### Search over biaxial strain in the (0001) plane for a target volume per atom in WMoSiC (P3m1)

We search for the biaxial strain in the (0001) plane at which the volume per atom of WMoSiC (P3m1) reaches 12.387 Å³ within 0.020 Å³, computing each run with PET-MAD-S 1.6 in UPET 0.3.1. The setup permits runs at -2, -1, 0, +1 and +2 %. No intermediate or further settings enter the calculation.

We start at 0 % and obtain 12.490 Å³. So far the value is too high. We know that stretching a crystal usually gives it more volume. The next run therefore uses -2 % and returns 12.220 Å³. From a linear estimate through the last two points, the target lies at about -0.8 %. At the nearest setting, -1 %, we find 12.374 Å³. This lies within the tolerance, and the search ends after three runs.

The table below lists all runs described above, in the order in which we make them.

| strain (%) | volume per atom (Å³) |
|---|---|
| 0 | 12.490 |
| -2 | 12.220 |
| -1 | 12.374 |